To find which of 11 films that contain tin reaches an ionisation energy of 6.19 eV within 0.10 eV, the candidates are calculated one by one with r2SCAN in VASP.

The table below lists the band gap of each candidate, taken from earlier calculations.

\begin{tabular}{lrrr}
\hline
candidate & crystal structure & film & band gap (eV) \\
\hline
Si2Sn(100) & I-4m2 & 4.1 Å, H-capped & 1.578 \\
SnSiO4(100) & P-42\_1m & 6.8 Å & 2.761 \\
HfSnO4(100) & P2\_1/m & 11.3 Å & 2.675 \\
Sn4PbSe5(110) & I4/mmm & 9.0 Å & 0.486 \\
PbSnS2(010) & Amm2 & 8.2 Å & 1.436 \\
ZrSnS4(110) & Imma & 5.1 Å & 1.597 \\
Mg2Sn(111) & antifluorite & 7.8 Å & 0.737 \\
Cs2SnI6(111) & Fm-3m & 20.0 Å & 0.616 \\
Si2SnN4(010) & P2\_1/m & 6.1 Å & 0.974 \\
Si2Ge2SnC(11-20) & P3m1 & 7.6 Å & 0.156 \\
ThPdSn(110) & half-Heusler & 14.2 Å & 0.163 \\
\hline
\end{tabular}

Among films that contain tin, a larger band gap has mostly gone with a higher ionisation energy in earlier results, and the choice of candidates follows this.

For Mg2Sn(111), the first candidate, the ionisation energy comes out as 3.58 eV.

To bring the value up, the next candidate is HfSnO4(100), whose band gap is larger at 2.675 eV. The result is 7.20 eV.

Too high a result points to a smaller band gap, and ZrSnS4(110), at 1.597 eV, is calculated next, yielding 6.25 eV.

With this result inside the tolerance, the search among crystals ends after three runs.